The search covers 13 crystals that contain scandium, looking for an effective electron mass of 0.562 mₑ within 0.020 mₑ, and each candidate is calculated individually with r2SCAN in VASP. Before these calculations, all structures had been relaxed with PBE. The candidates and their band gaps, as obtained in earlier calculations, are as follows:

| candidate | structure | band gap (eV) |
|---|---|---|
| ScAlIn2N4 | Pmmm | 1.306 |
| ScAlBi2O6 | P4/mmm | 1.137 |
| ScGaN2 | Cm | 2.900 |
| Sc2O3 | Ia-3 | 4.386 |
| ScInO3 | R-3c | 2.407 |
| Sc5In3N8 | Pmm2 | 1.332 |
| Sc8AlGaN10 | R-3m | 0.636 |
| ScAlN2 | P-4m2 | 2.592 |
| BaSc2SnO6 | R3 | 3.427 |
| YSc2In2N5 | Imm2 | 1.403 |
| CaSc2SnO6 | R3 | 4.006 |
| SrSc2SnO6 | R3 | 3.643 |
| ScAl2InN4 | P3m1 | 1.995 |

In earlier results for crystals that contain scandium, those with a larger band gap have mostly had a larger effective electron mass as well, and this guides the choice here.

First up is ScInO3, with a result of 0.362 mₑ.

Being too low, this calls for a candidate with a band gap that is larger. BaSc2SnO6, at 3.427 eV, gives 0.561 mₑ.

This crystal fits the requirement, so no further candidates need to be checked.